## Identification of a crystal with a target volume per atom among crystals that contain barium

Which of the 15 crystals that contain barium has a volume per atom of 17.86 Å³? A result within 1.00 Å³ is accepted, and the volume per atom is obtained for each candidate separately from PET-MAD-S 1.6 calculations in UPET 0.3.1.

The following table gives the known mean atomic mass of every candidate.

<table>
<tr><th>candidate</th><th>mean atomic mass (u)</th></tr>
<tr><td>Ba3Sn2 (P4_32_12)</td><td>130</td></tr>
<tr><td>BaSrMg4Sb4 (P-3m1)</td><td>81</td></tr>
<tr><td>BaAs2 (P6/mmm)</td><td>96</td></tr>
<tr><td>Ba2SnPbO6 (P4/mmm)</td><td>70</td></tr>
<tr><td>BaSr2TiMoO8 (R3m)</td><td>45</td></tr>
<tr><td>Ba2Ag2CS (P-6m2)</td><td>89</td></tr>
<tr><td>BaGe2 (I4_1/amd)</td><td>94</td></tr>
<tr><td>Ba3SeS2 (P-3m1)</td><td>93</td></tr>
<tr><td>Ba3Mg2Hf3Sb10 (Amm2)</td><td>123</td></tr>
<tr><td>BaSrTi2O6 (Fm-3m)</td><td>42</td></tr>
<tr><td>BaSrBi (Imm2)</td><td>145</td></tr>
<tr><td>Ba2MgInSiGe (Cm)</td><td>86</td></tr>
<tr><td>Ba2SrPbO (P4/mmm)</td><td>117</td></tr>
<tr><td>BaN2 (C2/c)</td><td>55</td></tr>
<tr><td>Ba3Ge2 (P4_32_12)</td><td>111</td></tr>
</table>

Earlier results for crystals that contain barium show a tendency for a higher mean atomic mass to go with a larger volume per atom, and this tendency guides the search.

The first candidate chosen is Ba3Ge2. Its volume per atom is calculated as 34.01 Å³. This is too high, so a crystal with a lower mean atomic mass is taken next: BaN2, whose mean atomic mass is 55 u. It gives 18.16 Å³. The search is concluded here, as this crystal gives the required value.